We search for the strain along [001] under uniaxial stress that sets the mean nearest-neighbour distance of NaSr2SiI (P4mm) to 3.0203 Å within 0.0020 Å. Each run uses PBEsol in SIESTA. Calculations are available only at -2, -1, 0, +1 and +2 %.

The first run, at 0 %, gives 3.0119 Å. The current result is too low. It is known that stretching a crystal usually moves its atoms apart. This points to +2 %, which yields 3.0287 Å. A straight line through the last two runs reaches the target near +1.0 %. The nearest available setting is +1 %. It gives 3.0204 Å. At +1 %, we obtain 3.0204 Å. This satisfies the target of 3.0203 Å.